It is to be determined at which pressure the minimum direct gap of Ti2SiPbO8 (P3m1) is 4.09 eV, with a tolerance of 0.02 eV. PBEsol0 calculations in the unnamed plane-wave code are used for this. All calculations were performed on structures previously relaxed with PBEsol. Calculations can be carried out only at the following settings: 0, 1, 2, 3 and 4 GPa.

A first run was made at 0 GPa, giving 3.98 eV. Since the first run, at an extreme setting, gave a value that was too low, the settings on one side only are left. The next run is made with 1 GPa, giving 4.10 eV. This agrees with the target of 4.09 eV within the tolerance. The search is therefore completed, after two runs.